The aim of this search is to find the pressure at which the lattice parameter c of CdSnO2 (P4/nmm) reaches 9.505 Å, within 0.020 Å. The question is answered with PET-OMat-S calculations in UPET. It should be kept in mind that the runs are restricted to the settings 0, 1.5, 3, 4.5 and 6 GPa.

Starting at 1.5 GPa, the calculation returns 9.314 Å. Pressure usually shortens the lattice parameters, as is known from physics. With the current value too low, this fixes the side on which the next setting lies, and 0 GPa was therefore run. Its result was 9.494 Å. This is close enough to the target to end the search, which took two runs in total.